This section searches 14 crystals that contain phosphorus for a maximum zone-centre phonon frequency without LO shift of 296.5 cm⁻¹, with a tolerance of 20.0 cm⁻¹. The maximum zone-centre phonon frequency without LO shift is calculated for each candidate in turn, with PET-OMat-S in UPET 0.3.1. The candidates and their mean nearest-neighbour distance, as found in earlier calculations, are as follows.

| candidate | mean nearest-neighbour distance (Å) |
|---|---|
| CoP2 (Pa-3) | 2.2254 |
| Cu2GeP2Cl2 (Fmm2) | 2.3207 |
| BeGeAsP (R3m) | 2.2570 |
| MgRuP2 (R3m) | 2.3133 |
| Fe3PO7 (R3m) | 1.7583 |
| AlGa2BiP4 (Pm) | 2.4169 |
| In2SbP (C222) | 2.8397 |
| AlP (Pa-3) | 2.3354 |
| AlGaInP3 (Cm) | 2.4086 |
| In6AsP5 (Pmm2) | 2.5875 |
| CaCuP (P6_3/mmc) | 2.5692 |
| AlIn2AsP2 (P3m1) | 2.5189 |
| AlIn4P2N3 (R3m) | 2.2130 |
| Li2CrCoP2 (P-4m2) | 2.3913 |

For crystals that contain phosphorus, earlier results suggest that the maximum zone-centre phonon frequency without LO shift is mostly lower where the mean nearest-neighbour distance is larger. The choice of candidates follows this trend.

The calculation for AlGa2BiP4, the first candidate, gives 412.0 cm⁻¹. Too high, so CaCuP is tried next, with a larger mean nearest-neighbour distance of 2.5692 Å. Its result is 285.9 cm⁻¹. That matches the target of 296.5 cm⁻¹, and the search stops with this crystal.